Ge2SnAs (Pmm2): finding the pressure that gives the wanted mean nearest-neighbour distance

Here we look for a pressure that brings the mean nearest-neighbour distance of Ge2SnAs (Pmm2) to 2.73 Å. The tolerance is 0.01 Å. The runs use PBEsol in GPAW. Pick from 0, 2, 4 and 8 GPa. Those are the only settings we can run.

The first try is at 0 GPa, and it gives 2.76 Å. The last value was too high. Since pressure usually brings the atoms closer together, the right move is toward 2 GPa. The result there is 2.73 Å. That falls within the tolerance. We are done after two runs.